This memo records a search for the strain along [010] under uniaxial stress at which NiRuWMo (Pmm2) has a Fermi velocity of 3.456 ×10⁵ m/s, within 0.005 ×10⁵ m/s, using PBEsol in VASP 6.6.1. The set of permitted settings is -1.6, -0.8, 0, +0.8 and +1.6 %. Runs outside this set are not possible.

The first run, at 0 %, gives 3.490 ×10⁵ m/s.

The result is above the target. A second run at -0.8 % is needed to see which way to go, and it gives 3.453 ×10⁵ m/s.

The target of 3.456 ×10⁵ m/s is met within tolerance, and the search stops here.

Interpolation between the runs puts exactly 3.456 ×10⁵ m/s at about -0.735 %.